The question here is at which biaxial strain in the (0001) plane the minimum direct gap of WSeS (P3m1) reaches 1.54 eV, within 0.02 eV. We answer it with GFN1-xTB calculations in tblite. The set of settings that can be run is fixed to 0, +0.8, +1.6 and +2.4 %.

The first run, at +0.8 %, gives 1.42 eV. That is too low, and one run does not tell us which way to go, so we try 0 % next. It gives 1.55 eV. That is close enough to 1.54 eV, and the search ends after two runs. An interpolation between the calculated points puts exactly 1.54 eV at around +0.062 %.